We are looking for a formation energy of -0.234 eV/atom, within 0.030 eV/atom, among 11 crystals that contain aluminium. The formation energy is calculated for one crystal at a time, with PBEsol in VASP.

From earlier calculations we already know the volume per atom of every candidate:

| candidate | structure | volume per atom (Å³) |
|---|---|---|
| YAl3P4 | Cm | 22.73 |
| Ca2AlPd2 | Fdd2 | 21.41 |
| AlGa2SbAs2 | Cm | 24.67 |
| ScAlCdCu | F-43m | 16.85 |
| ScAl2Ga3N6 | P-4m2 | 11.51 |
| Al7Ni | P-6m2 | 15.26 |
| TaAlP2Cl2 | P2/m | 18.30 |
| Ti3AlRh4 | Im-3m | 14.15 |
| MnAl5Co2PtIr | Pm | 12.44 |
| Ti6AlSiC4 | P-6m2 | 12.09 |
| Ta2Al3Ni | R-3m | 14.50 |

For crystals that contain aluminium, earlier results show the volume per atom and the formation energy mostly rising together, so a larger volume per atom suggests a higher formation energy. That guides our choice.

1. As a first try we take TaAlP2Cl2. The calculated formation energy is -0.417 eV/atom.
2. Being below the target, the result points to a larger volume per atom. For Ca2AlPd2 (volume per atom 21.41 Å³), the calculation gave -0.730 eV/atom.
3. This time the rule of thumb failed: Ca2AlPd2 took us further from the target. The volume per atom alone does not decide the outcome. Since the result is too low, AlGa2SbAs2 comes next. Its volume per atom of 24.67 Å³ is larger. The calculation gives -0.253 eV/atom.

That matches the target of -0.234 eV/atom, so the search ends with this crystal.